The question here is at which share of In replaced by Ga the Debye temperature of InAs (rock salt) reaches 271.0 K, within 8.0 K. We answer it with MACE-MPA-0 calculations in MACE. The available settings are limited to 0, 25, 50 and 100 %.

We start at 0 % and get 232.7 K. The first run already used a setting at one end of the range, and its result came out too low. That leaves only the settings on one side, so the next run uses 25 %, which gives 244.0 K. From a straight line through the previous two runs, the estimate is about 85 %. The next run is at 100 %, as near to it as we can get, giving 294.7 K. A straight line through the last two runs reaches the target at about 65 %. The nearest setting available is 50 %, which gives 256.9 K. The search ends without a match. The target of 271.0 K falls between the results of the neighbouring settings 50 % and 100 %, yet both miss it by more than the tolerance. Of the two, 50 % comes closest with 256.9 K. Drawing a straight line between them puts the target at about 69 %.

To close this part, the table below shows each of the runs in turn, in the order they were made.

| share replaced (%) | elastic Debye temperature (K) |
|---|---|
| 0 | 232.7 |
| 25 | 244.0 |
| 100 | 294.7 |
| 50 | 256.9 |